In this example we search 10 crystals of two elements for one with a volume per atom of 12.364 Å³, within 0.400 Å³. Each candidate's volume per atom is calculated in turn with revTPSS in VASP 6.6.1.

Before we start, here is the mean atomic mass of each candidate, which is known in advance.

| candidate | mean atomic mass (u) |
|---|---|
| MgSe (rock salt) | 52 |
| Ge5Pb (I-4m2) | 95 |
| AgSn (R-3m) | 113 |
| TiC (P6_3/mmc) | 30 |
| TbO (rock salt) | 87 |
| CoS (NiAs type) | 45 |
| Al12W (Im-3) | 39 |
| NbMo (CsCl type) | 94 |
| CdF2 (fluorite) | 50 |
| WAs2 (P6_222) | 111 |

We can use earlier results for crystals of two elements here: those with a higher mean atomic mass mostly have a larger volume per atom, so this guides the choice.

We begin with TbO, which gives a volume per atom of 13.967 Å³. The result is above the target, so the next candidate should have a lower mean atomic mass. We choose MgSe, with 52 u, and get 20.558 Å³. The result for MgSe has moved away from the target, against the rule of thumb, so mean atomic mass is not all that counts. We carry on with the search. We are above the target, so we go to TiC, whose mean atomic mass is lower at 30 u. This gives 12.055 Å³. This is close enough, so this crystal is our answer after three runs.